Target: a band gap of 2.02 eV for Mg3ZnO4 (Pmm2), within 0.01 eV. Setting to vary: biaxial strain in the (010) plane. Each value is calculated with PBE in CP2K. The crystal structures were relaxed beforehand with PBEsol. Runs are possible only at -1.5, -0.75, 0, +0.75 and +1.5 %.

The first run is at 0 %. It gives 1.90 eV. That is below the target. A single run cannot tell the direction, so we also try +1.5 %. It gives 1.80 eV.

A straight line through the last two runs reaches the target at about −1.80 %. The nearest available setting is −1.5 %. It gives 2.02 eV. The result lies within the tolerance, so the search is over.